Tuning the change in volume per atom of SrHfBi2Sb4 (P4/mmm) by pressure

We looked for the pressure at which the change in volume per atom of SrHfBi2Sb4 (P4/mmm) comes to -3.13 %, allowing a tolerance of 0.20 %. Each run used PBEsol in VASP. Calculations are available only at the following settings: 1, 2, 3 and 4 GPa.

Starting from 1 GPa, the first result is -1.57 %. The first run sat at one end of the available settings and its value came out too high. That leaves only the settings on one side, so the next run uses 2 GPa, which gives -3.01 %. That is close enough to the target of -3.13 %, and the search ends.